Our aim is a volume per atom of 10.70 Å³ for WN (WC type), within 0.02 Å³. The setting to vary is the biaxial strain in the (0001) plane, and each run is a PBE calculation in VASP. Runs can be done at -1.2, 0, +1.2 and +2.4 %, but not at any setting in between or beyond.

Our starting point is 0 %, which gives 10.38 Å³. The value we have is too low, and we know that stretching a crystal usually gives it more volume. That points us to +2.4 %. This run gives 10.69 Å³. That meets the target of 10.70 Å³. The search is complete after two runs.